The task is to find the biaxial strain in the (0001) plane that brings the in-plane stress of AlN (wurtzite) to -5.3 GPa, within 0.9 GPa. Each run is a calculation with PBE in VASP. The allowed settings are -2, -1, +1 and +2 %, and no others.

Step 1: run at +1 %. The value is 4.3 GPa. Physics helps here: more stretching needs more tensile stress. The current value is too high. So we move to -1 %. Its result is -4.7 GPa. The value matches the target within the tolerance. The search is complete after two runs.